**Screening crystals that contain sodium for a target volume per atom**

Goal: find a crystal among 12 crystals that contain sodium with a volume per atom of 13.89 Å³ ± 0.50 Å³. Each candidate gets its own PET-OMat-S run in UPET 0.3.1.

Here is the known mean atomic mass for every candidate:

```json
[
  {"candidate": "Na3P", "structure": "P6_3/mmc", "mean atomic mass (u)": 24.99},
  {"candidate": "NaPtGe3", "structure": "I4mm", "mean atomic mass (u)": 87.19},
  {"candidate": "NaTaO3", "structure": "cubic perovskite", "mean atomic mass (u)": 50.39},
  {"candidate": "Na4Cr4As3P", "structure": "Pmm2", "mean atomic mass (u)": 46.31},
  {"candidate": "NaFeF3", "structure": "Cmcm", "mean atomic mass (u)": 27.17},
  {"candidate": "Cs2NaMoF6", "structure": "Fm-3m", "mean atomic mass (u)": 49.87},
  {"candidate": "NaAsSe2", "structure": "R-3m", "mean atomic mass (u)": 63.96},
  {"candidate": "NaLaSe2", "structure": "R-3m", "mean atomic mass (u)": 79.96},
  {"candidate": "NaZr2CoF11", "structure": "C2/m", "mean atomic mass (u)": 31.56},
  {"candidate": "NaAlHg2S4", "structure": "I-42m", "mean atomic mass (u)": 72.42},
  {"candidate": "Na2SeO4", "structure": "Fddd", "mean atomic mass (u)": 26.99},
  {"candidate": "Na3SbSeS3", "structure": "R3m", "mean atomic mass (u)": 45.74}
]
```

The choice leans on earlier results for crystals that contain sodium, where a higher mean atomic mass has mostly meant a larger volume per atom.

I started with NaAlHg2S4, which gives a volume per atom of 25.05 Å³. That's too high, so next is a crystal with a lower mean atomic mass: NaZr2CoF11, at 31.56 u. It gives 14.75 Å³. The last two results, joined by a straight line, point to a mean atomic mass of about 28.15 u. Among the candidates left, NaFeF3 is nearest, with 27.17 u, and gives 12.40 Å³. Nothing found after three runs. The goal was 13.89 Å³, and the results point to a mean atomic mass somewhere between 27.17 u and 31.56 u. No candidate left to try sits in that range. The nearest value came from NaZr2CoF11, with 14.75 Å³.